Here we have 12 crystals of two elements, and we want the one whose density is 5.0 g/cm³, within 0.3 g/cm³. We'll compute density candidate by candidate with PBE in VASP. We already have the mean atomic mass for every candidate, listed below.

\begin{tabular}{lrr}
\hline
candidate & structure & mean atomic mass (u) \\
\hline
Cu3O & Im-3m & 52 \\
Si2I & Pnnm & 61 \\
TeO & C2/c & 72 \\
Zr2W & rutile & 122 \\
CsRh2 & P4/nmm & 113 \\
PdB6 & Pm-3 & 24 \\
Ta2N & P-3m1 & 125 \\
Pb2C & antifluorite & 142 \\
Ti3W2 & R-3m & 102 \\
Ti2W & Fmmm & 93 \\
Ge3Sn4 & P6/mmm & 99 \\
Mg2O & P-3m1 & 22 \\
\hline
\end{tabular}

Here's a helpful pattern: among crystals of two elements, the mean atomic mass and the density tend to rise together. A higher mean atomic mass mostly means a higher density. We start with Ta2N, and its density comes out at 15.3 g/cm³. Since the result is above the target, we pick PdB6 with its lower mean atomic mass of 24 u. That gives 4.8 g/cm³. So this is the crystal we were looking for.